Goal: which of 9 crystals that contain rubidium has an effective electron mass of 0.40 mₑ, within 0.01 mₑ? Effective electron mass calculated one candidate at a time, with PBE in CP2K 2026.2. Below is the minimum direct gap for every candidate, taken from earlier calculations.

```
candidate    structure  minimum direct gap (eV)
Rb2S3           Cmc2_1                     1.29
RbCaInP2         P-4m2                     0.83
Rb3NaMg4F12      Im-3m                     6.64
Rb2PtI6          Fm-3m                     0.48
RbCdGeAs2          P-1                     0.77
RbAgSe          I4/mmm                     1.79
RbClO4           F-43m                     5.02
RbKGeF6           P3m1                     5.76
Rb2PdCl6         Fm-3m                     1.23
```

Among crystals that contain rubidium, earlier results link a larger minimum direct gap to a larger effective electron mass in most cases. The choice follows this. Began with Rb3NaMg4F12, which gives 0.48 mₑ. The value is too high. With a smaller minimum direct gap of 5.76 eV, RbKGeF6 is next and gives 0.66 mₑ. Wrong direction with RbKGeF6, despite its minimum direct gap. Keep searching. Over target, so smaller minimum direct gap next. Candidate RbAgSe, minimum direct gap 1.79 eV. Result: 0.41 mₑ. The crystal we looked for is found. The search ends.